## Finding a crystal with a given density among crystals of three elements

This study searches among 13 crystals of three elements for one with a density of 11.579 g/cm³, to within 0.100 g/cm³, calculating candidates one by one with RPBE in SIESTA. The mean atomic mass of each candidate is known beforehand and appears in the table below.

| candidate | structure | mean atomic mass (u) |
|---|---|---|
| Cd7Se5S2 | Immm | 89 |
| VNi3Si8 | Cmmm | 38 |
| B2SbP | P3m1 | 44 |
| TiTaSi2 | Cmmm | 71 |
| MnCoO2 | R-3m | 36 |
| ZrSnO3 | cubic perovskite | 52 |
| BaBiO3 | cubic perovskite | 79 |
| YTiSi | P4/nmm | 55 |
| SiGeO4 | C222_1 | 27 |
| NiReSb | half-Heusler | 122 |
| SrHfO3 | I4/mcm | 63 |
| Cd2TeS | R3m | 96 |
| Al6InSb7 | R3m | 81 |

In earlier results for crystals of three elements, candidates with a higher mean atomic mass have mostly had a higher density. This is used here to narrow the choice.

The search starts with SrHfO3. Its calculated density is 7.295 g/cm³.

Since the last result is too low, Cd2TeS is chosen next for its higher mean atomic mass of 96 u. The calculation gives 4.924 g/cm³.

The result for Cd2TeS went in the opposite direction to what the rule of thumb suggests, so the mean atomic mass is not the whole story. We go on with the search. To raise the value toward the target, we move to a higher mean atomic mass with NiReSb, whose mean atomic mass is 122 u. Its result is 11.610 g/cm³.

This is the crystal the search was looking for, so no further candidates need to be checked.